Here the question is which crystal among 13 crystals that contain antimony reaches an effective hole mass of 2.5 mₑ, within 0.1 mₑ. We calculate the effective hole mass candidate by candidate with r2SCAN in VASP 6.6.1.

Before starting, we gather the minimum direct gap of each candidate from earlier calculations in the following table.

```
candidate            minimum direct gap (eV)
Sr3Si2Sb4 (C2/c)                        0.78
Ga6SbAs2P3 (Cm)                         0.77
Al2GaInSb4 (Cm)                         0.74
Sr6BiSbN2 (Fm-3m)                       0.56
Y3Au3Sb4 (I-43d)                        0.89
SrCa2Sb2 (P-3m1)                        2.20
Al2InSbAs2 (Imm2)                       0.89
Sn2Sb2O7 (Fd-3m)                        2.68
CuSbS2 (Pnma)                           0.98
Li3SbS3 (R-3)                           2.65
Al3InSb3As (Cm)                         0.72
AlGa2InSb4 (Pmm2)                       0.53
CsRbAgSbCl6 (F-43m)                     2.67
```

Since earlier results for crystals that contain antimony show that those with a larger minimum direct gap mostly have a larger effective hole mass, we let the minimum direct gap guide our choice.

We begin the search with Sr6BiSbN2, obtaining an effective hole mass of 0.2 mₑ. The result lies below the target. Following the rule of thumb, we pick a crystal whose minimum direct gap is larger, namely SrCa2Sb2 (2.20 eV), and obtain 0.5 mₑ. Too low. A crystal with a larger minimum direct gap should bring us closer, so we try Sn2Sb2O7 with 2.68 eV, which gives 2.6 mₑ. This matches the target of 2.5 mₑ, so the search stops after three runs.